Target: a volume per atom of 23.74 Å³ (within 0.40 Å³) among 9 crystals of space group P6_3mc. Candidates are calculated one at a time with r2SCAN using the unnamed code. Each candidate with its known mean atomic mass:

<table>
<tr><th>candidate</th><th>mean atomic mass (u)</th></tr>
<tr><td>Al2GaN3</td><td>28</td></tr>
<tr><td>TiSiO4</td><td>23</td></tr>
<tr><td>AlGaInSb3</td><td>96</td></tr>
<tr><td>La7Ni3</td><td>115</td></tr>
<tr><td>LaAuGe</td><td>136</td></tr>
<tr><td>VGaGe2</td><td>66</td></tr>
<tr><td>TaGaGe2</td><td>99</td></tr>
<tr><td>NbGaGe2</td><td>77</td></tr>
<tr><td>LuAuSn</td><td>164</td></tr>
</table>

Earlier results for crystals of space group P6_3mc show that those with a higher mean atomic mass mostly have a larger volume per atom. This trend guides the choice of candidates, and it applies only to crystals of space group P6_3mc.

Starting with TaGaGe2, the calculated volume per atom is 19.21 Å³. Too low: the search moves to a higher mean atomic mass, choosing LaAuGe (136 u). The result is 23.93 Å³. This crystal is the one sought, and the search ends after two runs.